Using VASP with PBEsol, a series of runs for Li2O (antifluorite) was made to locate the share of O replaced by Te that gives a density of 2.03 g/cm³ to within 0.07 g/cm³. Only the settings 0, 25, 75 and 100 % were accessible in the calculations.

A value of 3.51 g/cm³ is obtained in the first run, at 100 %. Here the opening run sat at a limit of the range and came out too high. The search therefore turns to the remaining side, where 75 % gives 3.47 g/cm³. Moving in the same direction but further, to 25 %, yields 2.80 g/cm³. A further step in the same direction, to 0 %, gives 2.06 g/cm³. This lies within the tolerance, so the search ends here.

All runs described above are listed below in the order in which they were made.

```
share replaced (%)  density (g/cm³)
100                            3.51
75                             3.47
25                             2.80
0                              2.06
```